Target: a volume per atom of 22.00 Å³ for TiSi3O8 (P3m1), within 0.50 Å³, reached by adjusting the share of Si replaced by Sn. Each run is a MACE-MPA-0 calculation in MACE. Only the settings 0, 33.3, 66.7 and 100 % can be used for runs.

At 66.7 %, the first result is 25.05 Å³. Too high. Since one run does not show which way to go, 100 % is tried next and gives 28.71 Å³. A straight line through the two latest results meets the target at about 39 %. The setting 33.3 % is taken as nearest and gives 21.83 Å³. The target of 22.00 Å³ is met within the tolerance. The search is complete after three runs.